Among 11 point defects in crystals that contain magnesium, a crystal is sought whose substitution energy equals 1.4 eV, within 0.2 eV. Each candidate is calculated in turn with r2SCAN in the unnamed code.

For each candidate, the change in volume per atom is known from earlier calculations and is given here.

| candidate | crystal structure | defect | change in volume (%) |
|---|---|---|---|
| MgMoO4 | C2/m | P-doped, cell of 48 atoms | 4.7 |
| MgSnAsP | I2_12_12_1 | Bi-doped, cell of 32 atoms | 1.2 |
| LaMgGa | P-62m | Sn-doped, cell of 27 atoms | 0.1 |
| MgZn6Te2Se5 | R3m | Fe-doped, cell of 42 atoms | 0.0 |
| LiMg7 | P-6m2 | Cd-doped, +0.5% biaxial strain in the (0001) plane, cell of 24 atoms | -0.4 |
| Mg2TiGeO6 | R3 | Ga-doped, cell of 40 atoms | 0.7 |
| Mg2Zn5O7 | R3m | Y-doped, cell of 42 atoms | 2.9 |
| Mg2ZnCdO4 | Pmm2 | Bi-doped, cell of 32 atoms | 5.7 |
| MgAlAu2 | P6_3/mmc | Sn-doped, cell of 32 atoms | 1.6 |
| Mg2GaCuSe4 | I-42m | S-doped, cell of 40 atoms | -0.8 |
| MgSe | wurtzite | Na-doped, cell of 36 atoms | 1.4 |

Previous results show a trend within point defects in crystals that contain magnesium: a larger change in volume per atom mostly goes with a higher substitution energy. The search uses this to choose.

The first candidate is Ga-doped Mg2TiGeO6, with a calculated substitution energy of 1.9 eV.

The value is above the target. Moving to a smaller change in volume per atom, the search turns to Fe-doped MgZn6Te2Se5 (0.0 %), which gives 1.3 eV.

In total two runs were needed to find the crystal that was looked for.